Among 12 crystals that contain tungsten, one with a Debye temperature of 274 K ± 6 K is sought. Each candidate is calculated in turn, using EAM in LAMMPS.

Earlier calculations give the following values of volume per atom for the candidates.

| candidate | volume per atom (Å³) |
|---|---|
| W2Mo5 (C2/m) | 15.771 |
| TaW2Mo (P4mm) | 16.268 |
| W3Mo5 (Cmm2) | 15.755 |
| W2Mo5 (R-3m) | 15.779 |
| WMo (P4/nmm) | 15.821 |
| TiTaW2 (Pmmm) | 16.726 |
| WMo6 (R-3) | 15.696 |
| Ta6W (Fmmm) | 17.637 |
| Ta3W (Fm-3m) | 17.339 |
| W5Mo3 (R32) | 16.610 |
| TaW2Mo (P4/mmm) | 16.284 |
| WMo (Cmmm) | 15.845 |

Guide for the choice: in earlier results on crystals that contain tungsten, those with a larger volume per atom mostly had a lower Debye temperature.

The search begins with TaW2Mo (P4/mmm), which gives 359 K.

A candidate with a larger volume per atom should bring the value down. The next one is Ta3W, whose volume per atom is 17.339 Å³, and it gives 281 K.

Linear estimate: target at volume per atom ≈ 17.434 Å³. The closest remaining candidate, Ta6W at 17.637 Å³, gives 271 K.

This crystal matches the target of 274 K. The search ends after three runs.